# Required share of Ca replaced by Sr for a target mean nearest-neighbour distance in Ca3SbN (Pm-3m)

The mean nearest-neighbour distance of Ca3SbN (Pm-3m) depends on the share of Ca replaced by Sr. Target: 2.69 Å, tolerance 0.01 Å. Each run is an LAK calculation in VASP 6.6.1. The run grid is fixed at 0, 33.3, 66.7 and 100 %. Points between these settings cannot be run.

First run, at 66.7 %: 2.75 Å.

Too high. The direction is not yet known. A probe at 0 % gives 2.65 Å.

A straight line through the last two runs reaches the target at about 27 %. The nearest available setting is 33.3 %. It gives 2.69 Å.

The result is close enough to 2.69 Å. The search ends here, after three runs.